Search among crystals of four elements for a crystal with a set minimum direct gap

It is to be found which of 9 crystals of four elements reaches a minimum direct gap of 1.8 eV to within 0.1 eV. For this, PBE calculations in the unnamed code are run on one candidate at a time. For each candidate, the mean nearest-neighbour distance has been determined in earlier calculations. These values are collected in the table below.

```
candidate	structure	mean nearest-neighbour distance (Å)
Mg2Zn4Se5S	P3m1	2.476
Si2GeSn3O12	P2	1.752
Cd7HgSe2S6	Cm	2.582
SrBiSbO6	P312	2.102
Sc2P3H3O9	P6_3/m	1.551
Y2TaPO8	Cm	1.883
BaCaTi2O6	R3m	2.014
Zn4Cd4Te7S	Cm	2.658
RbCa2AsSe	I-4m2	2.932
```

For crystals of four elements, it is known from earlier results that a larger mean nearest-neighbour distance mostly goes with a smaller minimum direct gap. Candidates are chosen with this in mind.

A first calculation was made for BaCaTi2O6, giving 2.5 eV.

That is too high, so the next candidate should have a larger mean nearest-neighbour distance: SrBiSbO6, with a mean nearest-neighbour distance of 2.102 Å. It gives 1.8 eV.

This is the crystal that was looked for, and no further candidates are examined. In total, two runs were required.